# Al2SeS (single layer): finding the biaxial strain in its plane that gives a chosen minimum direct gap

For Al2SeS (single layer) I wanted the biaxial strain in its plane at which the minimum direct gap reaches 3.40 eV, within 0.01 eV. I searched for it with HSE06@PBE calculations in GPAW. All structures come from an earlier relaxation with PBE, and I used them as they were. Runs can be done at -2, -1, 0, +1 and +2 % and at no other setting.

I began with a run at 0 % and got 3.47 eV. The result lies above the target, but one run says nothing about the direction, so I added a run at −2 %. That gave 3.52 eV. Following a straight line through the last two runs leads to about +2.8 %. The nearest available setting, +2 %, gave 3.41 eV. Since this lies within the tolerance, no further runs were needed. The search took three runs in total.